The target is a mean nearest-neighbour distance of 2.0546 Å for HfO2 (P4_2/nmc), within 0.0006 Å, and the setting to find is the strain along [110] under uniaxial stress. The runs used r2SCAN in the unnamed plane-wave code. The available settings for runs are -1, 0, +1 and +2 %, and no others.

The first run, at 0 %, gives 2.0591 Å.

The value so far is too high. Since stretching a crystal usually moves its atoms apart, the next run was -1 %, which gave 2.0550 Å.

The result is within the tolerance. The search is finished after two runs.